We want to find, among 8 crystals that contain carbon, a crystal with a density of states near the Fermi level of 0.59 states/eV per atom, allowing 0.01 states/eV per atom either way. The density of states near the Fermi level is calculated for one candidate after another with revPBE in FLEUR. Before these calculations, the crystal structures had been relaxed with a different method, r2SCAN.

Here is the mean atomic mass of each candidate, known before the search begins.

<table>
<tr><th>candidate</th><th>structure</th><th>mean atomic mass (u)</th></tr>
<tr><td>Al2PbC2</td><td>P-3m1</td><td>57.04</td></tr>
<tr><td>HfTiCN</td><td>P3m1</td><td>63.09</td></tr>
<tr><td>HfTiPC</td><td>P3m1</td><td>67.34</td></tr>
<tr><td>ZrTaC2</td><td>R-3m</td><td>74.05</td></tr>
<tr><td>TiTaC2</td><td>R-3m</td><td>63.21</td></tr>
<tr><td>Al2SnC2</td><td>P-3m1</td><td>39.34</td></tr>
<tr><td>TaVC2</td><td>R-3m</td><td>63.98</td></tr>
<tr><td>HfTiAsC</td><td>P3m1</td><td>78.32</td></tr>
</table>

For crystals that contain carbon, earlier results suggest that a higher mean atomic mass usually goes with a higher density of states near the Fermi level. This helps us decide which candidate to try. Our first calculation is for HfTiAsC, with a result of 0.73 states/eV per atom. The result is above the target. Following the rule of thumb, we move to a lower mean atomic mass and choose HfTiPC (67.34 u), which gives 0.59 states/eV per atom. We are now close enough to the target of 0.59 states/eV per atom, and this crystal is the one we wanted.